At which biaxial strain in the (110) plane does the strain normal to the plane of Ru2SiGe (P4/mmm) reach 2.08 %, within 0.20 %? This is determined here through r2SCAN calculations in VASP 6.6.1. The admissible settings are limited to -2, -1, +1 and +2 %.

A first calculation is made at -1 %, with the result 1.03 %.

At this stage the result is too low. It is known that a crystal that is stretched in a plane usually gets thinner across it. The search therefore moves to -2 %, where the value is 2.04 %. This lies within the tolerance, and the search ends here.